## A search by effective hole mass among crystals that contain tin

Among 12 crystals that contain tin, we look for one that reaches an effective hole mass of 0.93 mₑ, within 0.04 mₑ, calculating each candidate with mBJ in VASP. LDA provides the relaxed crystal structures that these calculations start from. Earlier calculations give the band gap of each candidate, as the following table lists.

| candidate | structure | band gap (eV) |
|---|---|---|
| SnSiO3 | Amm2 | 2.09 |
| SnPbTeS | R3m | 0.84 |
| ZrSnPb2O6 | P4mm | 3.47 |
| Hf3GeSn4N8 | Pm | 1.66 |
| SiGeSn2O8 | C2/m | 3.36 |
| TaAlSn2O6 | P4/mmm | 1.72 |
| GeSnO3 | Amm2 | 2.64 |
| ZrSnPb2O6 | R3m | 4.04 |
| WMo2Sn6 | C222 | 0.30 |
| HfGe3Sn4N8 | Pm | 1.25 |
| SiSnC3 | R3m | 0.52 |
| TiSnPb2O6 | P4mm | 2.36 |

Earlier results for crystals that contain tin show that those with a larger band gap mostly have a larger effective hole mass, and this guides the choice of the next candidate.

The first candidate, Hf3GeSn4N8, gives 0.65 mₑ.

The result lies below the target. We therefore turn to TiSnPb2O6, whose band gap of 2.36 eV is larger, and obtain 0.75 mₑ.

A linear estimate gives a band gap of about 3.62 eV. ZrSnPb2O6 (P4mm) comes nearest among the remaining candidates, with 3.47 eV, and its result is 0.76 mₑ.

This is too low, so the next candidate has a larger band gap: ZrSnPb2O6 (R3m), with 4.04 eV. It gives 0.93 mₑ.

That matches the target of 0.93 mₑ, and the search stops after four runs.